Search over share of Ge replaced by Si for a target volume per atom of Ge2SnN4 (Pm)

This search looks for the share of Ge replaced by Si at which Ge2SnN4 (Pm) reaches a volume per atom of 12.515 Å³, within 0.080 Å³. I ran the calculations with PET-MAD-S 1.6 in UPET. Only the settings 0, 25, 50, 75 and 100 % are open to me for calculations.

Starting point: 25 %, result 13.175 Å³. With the value too high and only one run done, I chose 75 % as a probe. It gave 12.475 Å³. The result lies within the tolerance of the target, so no further runs are needed.